For 10 crystals of space group C2/m, the task is to find one whose density equals 2.9 g/cm³ within 0.3 g/cm³, by calculating the density of single candidates in UPET 0.3.1 with PET-MAD-S 1.6.

The mean atomic mass of each candidate is already known and is listed below.

```json
[
  {"candidate": "ZrNb3N4", "mean atomic mass (u)": 53},
  {"candidate": "Sb2AsNF", "mean atomic mass (u)": 70},
  {"candidate": "Zr2HfN3", "mean atomic mass (u)": 67},
  {"candidate": "CdHg4Te3Se2", "mean atomic mass (u)": 146},
  {"candidate": "Ge2Sn", "mean atomic mass (u)": 88},
  {"candidate": "TaNO", "mean atomic mass (u)": 70},
  {"candidate": "Na6ZnCd2", "mean atomic mass (u)": 48},
  {"candidate": "ZrTa2N3", "mean atomic mass (u)": 83},
  {"candidate": "CuAu3Sn4", "mean atomic mass (u)": 141},
  {"candidate": "Hf3Ta2NbC6", "mean atomic mass (u)": 89}
]
```

Among crystals of space group C2/m, a higher mean atomic mass has mostly been found together with a higher density in earlier results, and the search is guided accordingly. Ge2Sn was calculated first and yielded 5.4 g/cm³. Since the value was above the target, Zr2HfN3 was tried next, with a lower mean atomic mass of 67 u. The result was 9.3 g/cm³. This step, with Zr2HfN3, went the wrong way despite the rule of thumb, and the mean atomic mass alone clearly does not settle the matter. The search is continued. To bring the value down, the search moved to a lower mean atomic mass: Na6ZnCd2, with 48 u, gave 2.8 g/cm³. The value falls within the tolerance, so the search was stopped at this crystal.